Tuning the density of AlInAsP (P3m1) by share of P replaced by Sb

The aim is to find the share of P replaced by Sb at which the density of AlInAsP (P3m1) reaches 4.70 g/cm³, within 0.03 g/cm³. Calculations with PBE in VASP are used to answer this. Calculations are available only at 0, 33.3, 66.7 and 100 %, so the question can be answered only for these settings.

For the first run, at 0 %, the value obtained is 4.13 g/cm³. Because the opening run at the extreme end of the range already produced a value below the target, the search could move in one direction only. At 33.3 % the result was 4.38 g/cm³.

A straight line through the last two runs reaches the target at about 76 %. The nearest available setting is 66.7 %, which gives 4.57 g/cm³. From a straight line through the latest two points, the target is expected at about 90 %. The next run therefore uses 100 %, the closest available setting, and yields 4.71 g/cm³. The result is close enough to the target value of 4.70 g/cm³, so the search ends after four runs.